Calculations with PBE in GPAW are used to find the pressure at which the band gap of HfSi2GeO8 (P3m1) comes to 3.852 eV, within 0.020 eV. The available runs cover 0, 1.5, 3 and 4.5 GPa and nothing in between.

A first run at 4.5 GPa returns 4.063 eV.

The search began at one boundary of the settings, where the value proved too high. Moving to the only side left, it tries 1.5 GPa and finds 3.843 eV.

This result falls inside the tolerance, and the search stops here.